We look for the share of N replaced by C at which ZrHf3N4 (I4/mmm) has a lattice parameter c of 9.17 Å. A deviation of up to 0.01 Å is accepted. Each run is a PBE calculation with VASP. Runs are only possible at 0, 6.25, 12.5 and 25 %.

The search begins at 12.5 %, with a result of 9.14 Å. The result lies below the target. A second run at 6.25 % should show the direction. It gives 9.13 Å. A straight line through the last two points hits the target near 31.2 %. Running at 25 %, the closest setting, gives 9.18 Å. This matches 9.17 Å within the tolerance. No further runs are needed.

Below is a record of each run. The first row is the first run made.

```json
[
  {"share replaced (%)": 12.5, "c (Å)": 9.14},
  {"share replaced (%)": 6.25, "c (Å)": 9.13},
  {"share replaced (%)": 25, "c (Å)": 9.18}
]
```